**Screening crystals of space group Cm for a target minimum optical phonon frequency**

The aim is to identify, among 16 crystals of space group Cm, a crystal whose minimum optical phonon frequency is 52 cm⁻¹ within 3 cm⁻¹. Candidates are calculated sequentially with PBE, using VASP.

Earlier calculations give the following values of bulk modulus for the candidates.

| candidate | bulk modulus (GPa) |
|---|---|
| Mg2Cd2TeSe3 | 42 |
| Al2AsP | 75 |
| Al3SbAsP | 65 |
| Sc2SiGeO7 | 144 |
| AlGaInP3 | 72 |
| Al2InBi2As | 42 |
| In3SbAsP | 47 |
| Al5GaAs4P2 | 71 |
| Ga4SbAs2P | 59 |
| Al4As3P | 71 |
| Ga3SbAsP | 58 |
| Rb2K2Se3S3 | 13 |
| Sc2TiSiO7 | 141 |
| AlGa3Sb2As2 | 51 |
| Mg2CdHgTe4 | 34 |
| AlIn2As2P | 58 |

For crystals of space group Cm, earlier results indicate that the minimum optical phonon frequency is mostly higher where the bulk modulus is higher. This trend is used to select the next candidate.

1. Sc2SiGeO7 is calculated first. Its minimum optical phonon frequency is 97 cm⁻¹.
2. Since the value exceeds the target, the search moves to a lower bulk modulus and takes Al2AsP (75 GPa). Its result is 81 cm⁻¹.
3. The result is too high. The next candidate therefore has a lower bulk modulus: Mg2Cd2TeSe3, at 42 GPa, which gives 36 cm⁻¹.
4. A linear estimate from the last two results puts the target near a bulk modulus of 54 GPa. The nearest remaining candidate is AlGa3Sb2As2 (51 GPa), which yields 49 cm⁻¹.

This meets the target within the tolerance, and the crystal sought is thus identified.